The pressure giving AlSb (zinc blende) a mean nearest-neighbour distance of 2.665 Å (within 0.005 Å) is sought. Each run uses PBEsol in Quantum ESPRESSO 7.5. Runs are available only at 0, 2, 4 and 8 GPa.

Initial setting 4 GPa, result 2.609 Å. 2 GPa was chosen next because pressure usually brings the atoms closer together and the value so far is too low. It gives 2.635 Å. A line through the last two results gives about -0.3 GPa. Nearest setting is 0 GPa, result 2.665 Å. This is within the tolerance around the target of 2.665 Å, so the search ends here after three runs.

Table of runs, in the sequence in which they were carried out:

\begin{tabular}{lr}
\hline
pressure (GPa) & mean nearest-neighbour distance (Å) \\
\hline
4 & 2.609 \\
2 & 2.635 \\
0 & 2.665 \\
\hline
\end{tabular}